## Matching a wanted band gap within crystals that contain indium

Task: among 10 crystals that contain indium, find one whose band gap is 1.986 eV, within 0.070 eV. Candidates are computed one after another. We use LDA in SIESTA. Earlier calculations give the volume per atom of each candidate. The table lists these values.

```
candidate           volume per atom (Å³)
Al3Ga2InN6 (Cm)                   11.315
In2SeS (P2_1/m)                   23.312
AlGaIn4N6 (Cm)                    13.617
InSbS3 (R3m)                      22.199
Al2Ga2InN5 (Cm)                   11.459
AlIn (P4/mmm)                     20.648
InSe (P6_3/mmc)                   28.428
ScInSe3 (P6_3/mmc)                25.553
AlIn3Se4 (Cm)                     27.453
GaIn2Se3 (P1)                     26.709
```

We limit the rule to crystals that contain indium. For these, earlier results show that a larger volume per atom mostly means a smaller band gap. The next candidate is chosen accordingly.

The search begins with AlGaIn4N6. It gives 0.474 eV.

The result lies below the target. So we move to a smaller volume per atom. Al3Ga2InN6, with 11.315 Å³, gives 2.338 eV.

Draw a straight line through the last two points. It meets the target near a volume per atom of 11.750 Å³. Al2Ga2InN5 is closest, at 11.459 Å³, and yields 1.979 eV.

This crystal is the one we were looking for. The search ends.